Calculations with PBEsol in VASP 6.6.1 were used to determine the biaxial strain in the (001) plane for which ScAlInN3 (Cm) reaches a density of 4.793 g/cm³, within 0.009 g/cm³. Calculations are available only at -3.6, -2.4, -1.2 and 0 %, so the answer is limited to these settings.

The first run, at −2.4 %, gives 4.910 g/cm³. So far the result is too high. Because stretching a crystal usually lowers its density, the search continued with 0 % and obtained 4.797 g/cm³. That is close enough to the target, 4.793 g/cm³, and the search stops here after two runs.